## Selection of crystals that contain germanium by minimum direct gap

This search looked among 10 crystals that contain germanium for one with a minimum direct gap of 3.058 eV, within 0.100 eV. Candidates were calculated one after another using PBE0@PBE in GPAW. The structures used here had first been relaxed with PBE.

The mean atomic mass of every candidate was already known and is listed below.

```
candidate  structure  mean atomic mass (u)
SiGeS4           I-4                    38
HfGeO4          Pmmm                    53
SiGe3N4O2         P1                    33
Si6GeSn           Cm                    45
GeSnTeS          R3m                    88
SiGe2           P3m1                    58
Rb2GeS3         C2/m                    57
Si2GeSnO8       Pmmm                    31
Si5Ge6Sn          Cm                    58
ZnGeN2        Pna2_1                    42
```

Earlier results for crystals that contain germanium showed that those with a higher mean atomic mass mostly had a smaller minimum direct gap. This guided the choice of candidates. First, Si2GeSnO8 was calculated, giving 4.405 eV. This was too high, so a crystal with a higher mean atomic mass came next: Si6GeSn, with a mean atomic mass of 45 u. It gave 1.857 eV. From the last two results, a straight line pointed to a mean atomic mass of about 38 u. The remaining crystal closest to this was SiGeS4, with 38 u. Its result was 4.354 eV. The straight line through the two latest results met the target at a mean atomic mass of about 42 u, and ZnGeN2, at 42 u, was the nearest candidate left. It gave 3.618 eV. The search closed without a result. From the values obtained and the rule that guided the choice of candidates, the mean atomic mass sought lay between 42 u and 45 u. Of the candidates still untried, none fell between these limits. Among the crystals computed, ZnGeN2 was closest, at 3.618 eV.